At which share of Sn replaced by Ge does the lattice parameter a of Sn (Ia-3) reach 7.221 Å, within 0.050 Å? We answer this with PET-OMAD-S calculations in UPET. Only the settings 0, 25, 50, 75 and 100 % can be used.

The first run, at 25 %, gives 7.700 Å. The result exceeds the target. With one point the direction is unknown, so we try 50 %, which gives 7.455 Å. A linear estimate from the last two runs puts the target near 74 %. We run at 75 %, the closest setting, and get 7.196 Å. This is within the tolerance, so the search ends.

All runs described above are listed here in order.

| share replaced (%) | a (Å) |
|---|---|
| 25 | 7.700 |
| 50 | 7.455 |
| 75 | 7.196 |